We have 12 sheets that contain selenium and want one with a band gap of 1.38 eV, give or take 0.07 eV. Each candidate gets its own r2SCAN+D3(BJ) calculation in GPAW. Earlier calculations already give the mean nearest-neighbour distance of each candidate, listed below.

\begin{tabular}{lrr}
\hline
candidate & form & mean nearest-neighbour distance (Å) \\
\hline
WMoSe4 & 2 layers & 2.53 \\
Mo2Se3S & 2 layers & 2.46 \\
CdSnTeSe & single layer & 2.76 \\
SnSeS & parallel, Se over S & 2.62 \\
Ga4TeSe3 & 2 layers & 2.47 \\
GeTeSe & single layer & 2.64 \\
HfWSe4 & single layer & 2.57 \\
GaInSeS & parallel, Se over a hollow & 2.49 \\
NbRhTe2Se2 & single layer & 2.57 \\
TaMoSe4 & 2 layers & 2.55 \\
HfSeS & turned 180°, Se over Hf & 2.58 \\
Ga4TeSeS2 & 2 layers & 2.43 \\
\hline
\end{tabular}

In earlier results for sheets that contain selenium, candidates whose mean nearest-neighbour distance is larger mostly have a band gap that is smaller. This guides which one the search tries.

First up is GaInSeS, yielding 1.70 eV.

To bring the value down, we try WMoSe4, with a mean nearest-neighbour distance of 2.53 Å, which is larger. It returns 1.35 eV.

This is the crystal the search is after, found after two runs.